**Crystals that contain molybdenum: matching a target maximum zone-centre phonon frequency without LO shift**

Which of 10 crystals that contain molybdenum has a maximum zone-centre phonon frequency without LO shift of 258.8 cm⁻¹, within 10.0 cm⁻¹? Each candidate is calculated in turn. The calculations use PET-MAD-S 1.6 in UPET. Earlier calculations give the mean nearest-neighbour distance of each candidate. The table lists them.

| candidate | mean nearest-neighbour distance (Å) |
|---|---|
| WMo3N4 (Fmm2) | 2.1677 |
| NbRuMoC (P-6m2) | 2.2888 |
| HfMoSi (P3m1) | 2.5269 |
| Re3MoTe4S4 (R3m) | 2.4920 |
| HfNb2Mo3N6 (P3m1) | 2.2045 |
| TaMo2N3 (P-3m1) | 2.1910 |
| Mo2SbP (P-6m2) | 2.5291 |
| TiMo2 (I4/mmm) | 2.7090 |
| WMoO4 (P2_1/c) | 1.9640 |
| WMoC (I-4m2) | 2.0542 |

Earlier results cover crystals that contain molybdenum. In them, a lower maximum zone-centre phonon frequency without LO shift usually accompanies a larger mean nearest-neighbour distance. That trend guides which candidate comes next.

The search starts with HfNb2Mo3N6. The result is 552.2 cm⁻¹. The result is above the target. So a crystal with a larger mean nearest-neighbour distance comes next: TiMo2, at 2.7090 Å. It yields 261.6 cm⁻¹. This is the crystal sought. The search is complete.